## Screening crystals that contain silicon for a specified mean nearest-neighbour distance

Out of 12 crystals that contain silicon, I looked for one with a mean nearest-neighbour distance of 2.41 Å, within 0.02 Å. Each candidate was calculated in turn using PBEsol in GPAW 26.7.0.

The mean atomic mass of each candidate is already known and is listed in the table below.

\begin{tabular}{lrr}
\hline
candidate & structure & mean atomic mass (u) \\
\hline
VW2Si6 & Immm & 65 \\
VFeSi & half-Heusler & 45 \\
NiSi2 & I4/mcm & 38 \\
Mn5Si3 & P6\_3/mcm & 45 \\
HfTiNb2Si8 & Amm2 & 53 \\
Co2Ni2SiGe3 & Pm & 60 \\
BaAlSiH & P3m1 & 48 \\
CoAgSi2As2 & R3m & 62 \\
NbSi3Ge2C2 & Amm2 & 43 \\
MgAg2SiTe4 & I-4 & 97 \\
ScIrSi3 & I4mm & 64 \\
Ti3Si3C5 & Cm & 26 \\
\hline
\end{tabular}

For crystals that contain silicon, earlier results suggest that a higher mean atomic mass usually goes with a larger mean nearest-neighbour distance. This trend helped to decide which candidate to try next.

The first candidate is NbSi3Ge2C2, and its mean nearest-neighbour distance comes out as 2.04 Å.

The result falls short of the target, so VW2Si6 was chosen for its higher mean atomic mass (65 u). It gives 2.57 Å.

A linear estimate based on the last two results suggests a mean atomic mass of about 58 u. Of the remaining crystals, Co2Ni2SiGe3 (60 u) lies nearest to this, and its result is 2.30 Å.

Based on a straight line through the last two results, the mean atomic mass needed is about 62 u. The closest remaining candidate is CoAgSi2As2 (62 u), giving 2.42 Å.

Since this is within the tolerance, the search ended here with the crystal that was being looked for, having needed four runs.